We search 14 crystals that contain indium for a crystal with a band gap of 1.986 eV, accepting deviations up to 0.100 eV. Each candidate is calculated separately with HSE06 in VASP. Before these calculations, the crystal structures had been relaxed with PBEsol.

For every candidate the mean atomic mass is known in advance, and it is given in the table below.

| candidate | structure | mean atomic mass (u) |
|---|---|---|
| YInN2 | I4_1/amd | 57.9 |
| InSbTe2S | Cm | 104.8 |
| Al2In2As3P | Pmm2 | 67.4 |
| In5Cl9 | R-3c | 63.8 |
| In5SbAs2P2 | R3m | 90.8 |
| Cs2InAgCl6 | Fm-3m | 70.1 |
| InB2N3 | P3m1 | 29.7 |
| ScAlGaInN4 | P2/m | 39.1 |
| Y2InCu3O6 | C2/m | 48.3 |
| ScGa3In2N6 | P31m | 47.3 |
| AlIn2AsP2 | Cm | 65.6 |
| KGaIn2 | F-43m | 84.6 |
| Sc2AlInN4 | Pmmm | 36.0 |
| InTe | I4/mcm | 121.2 |

For crystals that contain indium, earlier results indicate that a higher mean atomic mass mostly comes with a smaller band gap, so the next candidate is picked accordingly.

1. For ScGa3In2N6, with which the search opens, the result is 2.608 eV.
2. Because the last result is too high, we move to YInN2, whose mean atomic mass of 57.9 u is higher. The calculation yields 2.288 eV.
3. From the last two results on a straight line, the target lies at about 67.9 u in mean atomic mass. The run on Al2In2As3P (67.4 u) gives 1.762 eV.
4. The straight line through the last two results hits the target near 63.4 u in mean atomic mass. Of the crystals left, In5Cl9 is nearest, with 63.8 u. It comes out at 3.625 eV.
5. The result is above the target, so we continue with AlIn2AsP2, a candidate with a higher mean atomic mass (65.6 u), and obtain 1.905 eV.

This crystal thus meets the target within the tolerance, which concludes the search after five runs.